Among 14 films with (001) faces, a crystal with a surface energy of 1.136 J/m² within 0.050 J/m² is sought. The surface energy is calculated for one candidate at a time, with rigid-ion Morse in LAMMPS 22 Jul 2025.

Earlier calculations give the mean nearest-neighbour distance of every candidate, as listed in the following table.

```
candidate      crystal structure    film  mean nearest-neighbour distance (Å)
SrZnO2(001)                 Pnma   5.6 Å                                2.029
Al2O3(001)                  C2/m  21.9 Å                                1.728
MgO(001)               rock salt  16.8 Å                                2.117
LiFeO2(001)             I4_1/amd   4.2 Å                                2.003
ZrSiO4(001)               I4_1/a  13.1 Å                                1.719
TiGeO4(001)               P2_1/c   9.8 Å                                1.852
ZrTiO4(001)                 P2/c  10.2 Å                                1.935
GeO2(001)                   Pbcn   7.2 Å                                1.813
Al2Ge2O7(001)               C2/c   4.6 Å                                1.648
Sc2SnO5(001)                Cmcm  10.4 Å                                2.006
Ba2MnO3(001)                C2/c  12.7 Å                                2.256
MgZn2O3(001)                Immm   4.5 Å                                2.052
CoO(001)               rock salt  16.7 Å                                2.119
SrZrO3(001)                 Pnma  11.7 Å                                2.162
```

For films with (001) faces, earlier results indicate that the surface energy is mostly lower where the mean nearest-neighbour distance is larger. Candidates are chosen accordingly.

1. The surface energy of GeO2(001), taken first, comes out as 2.032 J/m².
2. As the last value lies above the target, CoO(001), with a larger mean nearest-neighbour distance of 2.119 Å, follows. It yields 1.000 J/m².
3. By linear estimate, the target corresponds to a mean nearest-neighbour distance of about 2.079 Å. The next candidate is therefore MgZn2O3(001), whose mean nearest-neighbour distance is 2.052 Å. It gives 2.023 J/m².
4. From a straight line through the two most recent points, a mean nearest-neighbour distance of about 2.110 Å is expected to meet the target. Among those left, MgO(001) (2.117 Å) is nearest, and its result is 1.109 J/m².

This crystal is therefore the one sought, and the search ends after four runs.